**Worked exercise: setting the band gap of YScN2 (P4/mmm) through the thickness of a film with (110) faces**

We wanted to find the thickness of a film with (110) faces at which the band gap of YScN2 (P4/mmm) came to 1.248 eV, within 0.020 eV, and answered this with HSE03 calculations in VASP 6.6.1. The calculations started from structures that had been relaxed with PBE. Calculations were limited to the settings 4.7, 7.1, 9.5 and 11.8 Å.

The first run, at 11.8 Å, gave 0.863 eV. With the first run at the end of the available range and its result too low, every remaining candidate lay on one side. We took 9.5 Å next and obtained 0.927 eV. The last step went the right way but not far enough, so the next run was made further on, at 7.1 Å. It gave 0.948 eV. That step moved in the right direction but fell short, so we went on to 4.7 Å and obtained 1.244 eV. This fell within the tolerance, so the search was complete after four runs.